### Search over pressure for a target lattice parameter a in MgS (rock salt)

Using r2SCAN+D3(BJ)-ATM in the unnamed code, the pressure is varied until the lattice parameter a of MgS (rock salt) lies within 0.008 Å of 5.131 Å. Runs are possible at 0, 2.5, 5 and 10 GPa only, so the answer has to be one of these settings.

Starting at 10 GPa, the calculation gives 5.009 Å. So far the result is too low, and because pressure usually shortens the lattice parameters, the search moves to 5 GPa. There the calculation gives 5.085 Å. The last two runs, joined by a straight line, point to about 2.0 GPa. The run is made at 2.5 GPa, the nearest available setting, with a result of 5.129 Å. Here the target of 5.131 Å is met within the tolerance, after three runs in total.